PBEsol calculations with the unnamed plane-wave code locate the isotropic strain giving TiPt3 (Cu3Au type) a volume per atom of 13.80 Å³ (tolerance 0.07 Å³). Calculations are available only at -3, -2.4, -1.8, -1.2, -0.6 and 0 %.

At −1.2 %, the result is 14.30 Å³. With the value too high, the next step follows from physics: a stretched lattice has more volume per atom. Hence −1.8 %, giving 14.04 Å³.

Linear estimation puts the target at about −2.35 %. The nearest setting available is −2.4 %, giving 13.78 Å³. This is within tolerance of the target, and no further runs are needed.